To find the crystal among 11 crystals of space group Pm whose longitudinal speed of sound is 4.83 km/s, within 0.20 km/s, the candidates were calculated one by one with Quantum ESPRESSO 7.5 at the PBEsol level. The mean nearest-neighbour distance of each candidate is already known from earlier calculations and is listed in the table below.

```
candidate    mean nearest-neighbour distance (Å)
ScZnAlSnN4                                1.9822
ScAl2GaN4                                 1.9190
Zn3CdSeS3                                 2.3534
AlGa2InAsP3                               2.3909
Mg2ZnCdO4                                 1.9906
B4PN3                                     1.6233
ScAlIn2N4                                 1.9998
Al4PN3                                    1.9483
MgBe3O4                                   1.6676
Zn4TeSe2S                                 2.4001
Hf5GeN8                                   1.9975
```

Previous results for crystals of space group Pm reveal a tendency for a larger mean nearest-neighbour distance to accompany a lower longitudinal speed of sound, and the candidates were chosen with this in mind.

The first candidate is MgBe3O4, whose longitudinal speed of sound comes out as 10.06 km/s. This is too high, so the next candidate should have a larger mean nearest-neighbour distance: Hf5GeN8, with a mean nearest-neighbour distance of 1.9975 Å, which gives 4.73 km/s. Since this result lies within the tolerance, this crystal is the one being looked for, and the search was complete after two runs.